Using r2SCAN in VASP, we calculate the mean nearest-neighbour distance of 15 crystals of space group R3 one at a time until one comes to 2.3600 Å, within 0.0300 Å.

The candidates and their known mean atomic masses are as follows.

| candidate | mean atomic mass (u) |
|---|---|
| BaTiFe2O6 | 39 |
| MgZrCdGeO6 | 40 |
| ScAlGa2O6 | 31 |
| CsZnAs3O6 | 47 |
| Si5Ge7 | 54 |
| AlGa3O6 | 33 |
| CsCdAs3O6 | 51 |
| Co4Si3Ge | 49 |
| Rh3IrSb4Se4 | 109 |
| SnBiPS6 | 61 |
| MgCdSiGeO6 | 33 |
| CsHgAs3O6 | 59 |
| TiAl9Ni2Pt3 | 66 |
| ScAl2GaO6 | 26 |
| LuAlGa2Se6 | 82 |

Earlier results for crystals of space group R3 show that those with a higher mean atomic mass mostly have a larger mean nearest-neighbour distance. This guides the choice of the next candidate.

For the first candidate, LuAlGa2Se6, the calculation gives 2.5240 Å. That is too high, so next we take a crystal with a lower mean atomic mass: TiAl9Ni2Pt3, whose mean atomic mass is 66 u. It gives 2.4873 Å. The value exceeds the target, so we turn to a crystal with a lower mean atomic mass. For Si5Ge7, at 54 u, the result is 2.3876 Å. This result is within the tolerance of the target value, so the search stops, having needed three runs.